Here, PBEsol calculations in VASP 6.6.1 locate the biaxial strain in the (111) plane that gives CoSi2 (fluorite) a density of 5.24 g/cm³ to within 0.01 g/cm³. Only the settings -2.25, -1.5, -0.75 and 0 % are available for this search.

The search begins at -0.75 %, which yields 5.15 g/cm³. So far the result is too low, and stretching a crystal usually lowers its density. The next run therefore uses -1.5 % and yields 5.19 g/cm³. The last two runs, joined by a straight line, point to about -2.44 %. The search takes -2.25 %, the nearest available, and obtains 5.23 g/cm³. With this result inside the tolerance, the search concludes after three runs.